Among 10 gallium vacancies in crystals that contain phosphorus, we want one with a defect formation energy of 2.11 eV, accepting a deviation of up to 0.10 eV. The candidates are run one by one with PET-OMat-S in UPET.

The table below lists the maximum shift of a host atom of each candidate, taken from earlier calculations.

```
candidate   crystal structure                                                defect  max. shift of a host atom (Å)
ZnGaPS                    R3m                          Ga vacancy, cell of 27 atoms                           0.12
Ga6Sb3AsP2               P3m1            Ga vacancy (site 6 of 6), cell of 35 atoms                           2.18
Ga3As2P                  P3m1            Ga vacancy (site 6 of 6), cell of 35 atoms                           0.22
Ga2InAsP2                Imm2                          Ga vacancy, cell of 29 atoms                           0.37
Ga5InAs5P                P3m1            Ga vacancy (site 5 of 5), cell of 35 atoms                           2.18
Ga4PN3                   P3m1            Ga vacancy (site 2 of 4), cell of 31 atoms                           0.48
Ga2In2AsP3                R3m            Ga vacancy (next to 4 P), cell of 31 atoms                           0.40
Ga3SbAsP                 P3m1  Ga vacancy (next to 3 As and 1 Sb), cell of 23 atoms                           0.42
Ga4InP5                   R3m            Ga vacancy (site 2 of 4), cell of 29 atoms                           0.19
Ga4In2Sb5P                 Pm            Ga vacancy (site 4 of 4), cell of 23 atoms                           0.55
```

For gallium vacancies in crystals that contain phosphorus, previous results suggest that the maximum shift of a host atom and the defect formation energy tend to move in opposite directions: a larger maximum shift of a host atom mostly means a lower defect formation energy. The search makes use of this.

The search begins with the Ga vacancy in Ga2In2AsP3, with a defect formation energy of 3.69 eV. That is too high, so the next candidate should have a larger maximum shift of a host atom. We chose the Ga vacancy in Ga5InAs5P, whose maximum shift of a host atom is 2.18 Å, and it gives 1.79 eV. Since the value is too low, we picked the Ga vacancy in Ga4In2Sb5P, which has a smaller maximum shift of a host atom of 0.55 Å. The result is 2.15 eV. The target is reached by the Ga vacancy in Ga4In2Sb5P, at 2.15 eV. In total the search took three runs.